A target shear modulus among crystals that contain zinc

The aim is to find, among 9 crystals that contain zinc, one with a shear modulus of 20.6 GPa to within 2.0 GPa. Each candidate was calculated in turn with PET-OMat-S in UPET.

The mean nearest-neighbour distance of each candidate is already known from earlier calculations:

```
candidate	mean nearest-neighbour distance (Å)
NaScZn4P4 (P2/m)	2.473
Zn5TeSe2S2 (I-4m2)	2.454
ZnNi2Si (Heusler)	2.463
ScZnAlSnN4 (Pm)	2.001
ZnSn5Se5S (Pm)	2.659
MnZnNiO4 (Imma)	1.952
Mg4ZnPd (C2/m)	2.772
Hf2ZnC (P6_3/mmc)	2.446
Mg2Zn5Te6S (R3m)	2.637
```

Earlier results for crystals that contain zinc suggest that the shear modulus is mostly lower where the mean nearest-neighbour distance is larger, and the search uses this as a guide. The search starts with ZnSn5Se5S, giving 9.2 GPa. That is too low, so next is a crystal with a smaller mean nearest-neighbour distance: NaScZn4P4, at 2.473 Å. It gives 43.7 GPa. The last two results, taken on a straight line, point to a mean nearest-neighbour distance near 2.598 Å. Next is Mg2Zn5Te6S, closest at 2.637 Å. It gives 17.4 GPa. The closest result was 17.4 GPa, obtained for Mg2Zn5Te6S. That is not close enough, as the results and the guiding rule indicate a mean nearest-neighbour distance between 2.473 Å and 2.637 Å, and no candidate left untried lies in that range. The search therefore closes without a result.